## A search of sheets that contain chlorine for a prescribed ionisation energy

The question is which of 15 sheets that contain chlorine has an ionisation energy of 9.21 eV, within 0.09 eV. The ionisation energy is calculated for one candidate at a time with HSE06@PBE in GPAW. The geometries on which these values rest were obtained by relaxation with PBE+D3(BJ).

For each candidate, the table below gives the band gap obtained in previous calculations.

\begin{tabular}{lrr}
\hline
candidate & form & band gap (eV) \\
\hline
BeCl2 & single layer & 7.276 \\
AlCl3 & 2 layers & 6.823 \\
LiBiCl4 & 3 layers & 3.771 \\
Li2ReCl6 & 2 layers & 2.825 \\
AlClO & 3 layers & 7.296 \\
GaTeCl & single layer & 3.053 \\
CaMgCl4 & 2 layers & 6.850 \\
MgCdCl4 & single layer & 5.581 \\
NbS2Cl2 & single layer & 2.524 \\
LuYCl6 & 4 layers & 6.316 \\
Cd2HgCl6 & single layer & 4.210 \\
Mg2Br3Cl & 2 layers & 5.961 \\
MgCl2 & single layer & 7.432 \\
Re3S4Cl & single layer & 2.209 \\
CaCdCl4 & single layer & 5.461 \\
\hline
\end{tabular}

For sheets that contain chlorine, previous calculations indicate that the ionisation energy is mostly higher where the band gap is larger. The candidates are selected on this basis.

The first calculation, for NbS2Cl2, yields an ionisation energy of 5.97 eV.

Being below the target, the result points to a crystal with a larger band gap. For MgCl2, with 7.432 eV, the calculation gives 9.21 eV.

Since this crystal matches the target of 9.21 eV, the search concludes with it.